What pressure gives BaHfAl2O6 (R32) the lattice parameter c we want?

At which pressure does the lattice parameter c of BaHfAl2O6 (R32) reach 12.94 Å, give or take 0.02 Å? Calculations with PBE in VASP 6.6.1 can answer that. Runs are possible at 0, 3, 6 and 12 GPa, and at no other settings.

A first calculation at 0 GPa yields 13.30 Å.

Physics gives a clear hint here, since pressure usually shortens the lattice parameters. As the value so far is too high, the next step is 6 GPa, which yields 13.10 Å.

A straight line through the last two runs reaches the target at about 10.8 GPa. The nearest available setting is 12 GPa, which gives 12.93 Å.

That is close enough, and the search ends.